# Finding the share of Fe replaced by Pd at which Fe (bcc) reaches the wanted density of states near the Fermi level

Goal: the share of Fe replaced by Pd at which the density of states near the Fermi level of Fe (bcc) reaches 0.689 states/eV per atom, within 0.007 states/eV per atom. Calculations with r2SCAN in the unnamed plane-wave code answer this. The available settings are limited to 0, 3.12, 6.25 and 12.5 %.

The first run, at 0 %, gives 0.754 states/eV per atom.
Since the first run, at an extreme setting, came out too high, settings on only one side are left. Next: 3.12 %, giving 0.693 states/eV per atom.
This is within tolerance of the target, so the search ends.